Energy above the bulk across sheets that contain lead: search for a target value

Which of 9 sheets that contain lead has an energy above the bulk of 0.325 J/m², within 0.010 J/m²? The energy above the bulk is calculated with PBE+D3(BJ) in VASP 6.6.1, one candidate at a time.

From earlier calculations, each candidate has a known mean nearest-neighbour distance:

| candidate | form | mean nearest-neighbour distance (Å) |
|---|---|---|
| Tl2GePbTe2 | 2 layers | 2.83 |
| SiPbN2 | single layer | 1.89 |
| SnPbO2 | 4 layers | 2.28 |
| CdPbTe2 | 2 layers | 2.90 |
| MnPbI2Cl2 | 2 layers | 2.75 |
| SiPbAs2 | 3 layers | 2.46 |
| Sn3PbO4 | 3 layers | 2.24 |
| CdPb3O4 | 2 layers | 2.31 |
| PbI2 | 3 layers | 3.24 |

Guiding the choice is a trend from earlier results for sheets that contain lead: those with a larger mean nearest-neighbour distance mostly have a lower energy above the bulk.

The first candidate is Sn3PbO4, and its energy above the bulk comes out as 0.608 J/m². Too high. Turning to a larger mean nearest-neighbour distance, the next candidate is PbI2 (3.24 Å), which gives 0.202 J/m². Drawing a straight line through the last two points suggests a mean nearest-neighbour distance of roughly 2.94 Å, so CdPbTe2 (2.90 Å) is next. It gives 0.339 J/m². Between 2.90 Å and 3.24 Å is where the mean nearest-neighbour distance of the wanted crystal should lie, judging by the results so far and the rule used for the search. No untried candidate lies in that range, so the search ends without a result. The closest value, 0.339 J/m², belongs to CdPbTe2.